This section looks for a volume per atom of 16.20 Å³ among 12 crystals that contain titanium, with a tolerance of 0.50 Å³. Calculations use r2SCAN in the unnamed plane-wave code and are done one by one.

We already have the mean atomic mass for every candidate, as follows.

```
candidate    structure  mean atomic mass (u)
TiH3            I4/mmm                    13
TiSi3            Fm-3m                    33
TiAl              Amm2                    37
TiSi3O8             Cm                    22
TiP        zinc blende                    39
CsTi            P4/mmm                    90
TiSeS             P3m1                    53
Ti3C2             R-3m                    34
TiO            WC type                    32
NaTiO2            R-3m                    26
Ti3Se       Cu3Au type                    56
Ti3SnO8           Cmmm                    33
```

Among crystals that contain titanium, earlier results link a higher mean atomic mass to a larger volume per atom in most cases. We use this to choose.

TiO is calculated first. The volume per atom is 9.59 Å³. To bring the value up, a crystal with a higher mean atomic mass is chosen. This is TiSeS (53 u), which gives 21.71 Å³. From a straight line through the last two points, the target lies near a mean atomic mass of 43 u. We take TiP, at 39 u, and get 21.26 Å³. This is too high. A crystal with a lower mean atomic mass is next: TiSi3, with 33 u. It gives 14.78 Å³. Drawing a straight line through the last two results gives a mean atomic mass near 34 u. Next is Ti3C2, with 34 u. It gives 12.06 Å³. This goes against the rule of thumb: Ti3C2 moved the value away from the target. So the mean atomic mass alone does not decide it. We continue. To bring the value up, a crystal with a higher mean atomic mass is chosen. This is TiAl (37 u), which gives 16.06 Å³. This is the crystal sought. The search ends after six runs.